Screening crystals that contain molybdenum for a chosen formation energy

Which of these 10 crystals that contain molybdenum has a formation energy of -0.3622 eV/atom? We accept anything within 0.0300 eV/atom and check candidates one by one with PBEsol calculations in Quantum ESPRESSO 7.5.

Earlier calculations give us the mean nearest-neighbour distance of every candidate, as listed here:

```
candidate	mean nearest-neighbour distance (Å)
Zr2WMoTe16 (I422)	2.84
TiTa2Nb2MoN6 (P-6)	2.06
CrMo7N8 (P3m1)	2.10
TiV3Mo8 (P-4m2)	2.70
TiNi2MoSi2 (Pmc2_1)	2.36
Ti3Al8Mo (Imm2)	2.68
NbMo3C2N2 (Pmm2)	2.17
W2Mo (CdI2 type)	2.72
VMoSi3Ge (Amm2)	2.59
ZrPt4MoSi6 (Pm)	2.45
```

Earlier results give a useful rule for crystals that contain molybdenum: where the mean nearest-neighbour distance is larger, the formation energy is mostly higher as well. We let this guide the choice.

First up is NbMo3C2N2, with a formation energy of -0.6314 eV/atom. With the value below the target, TiNi2MoSi2 is tried next for its larger mean nearest-neighbour distance of 2.36 Å. The result is -0.7441 eV/atom. TiNi2MoSi2 doesn't follow the rule of thumb, since its result lies further from the target. So there is more to it than the mean nearest-neighbour distance. As the result falls short of the target, Ti3Al8Mo, with a larger mean nearest-neighbour distance of 2.68 Å, is calculated next and gives -0.3713 eV/atom. This is the crystal we were looking for, so the search ends here.